The aim is to find the biaxial strain in the (001) plane at which Ba3HfSn2O9 (P4/mmm) has a minimum direct gap of 3.55 eV, to within 0.02 eV. I use mBJ in VASP. The geometries come from an earlier relaxation with r2SCAN. Runs are available at -3, -2, -1 and 0 % and at no other settings.

Run one, at -3 %: 3.81 eV. My first run used the setting at one end of the range, and its result came out too high. That leaves only settings on one side, so I ran -2 % next, which gives 3.68 eV. Drawing a straight line through the last two results puts the target near -1.0 %. At -1 %, the nearest setting, I obtain 3.56 eV. The value is close enough to 3.55 eV, so I end the search after three runs.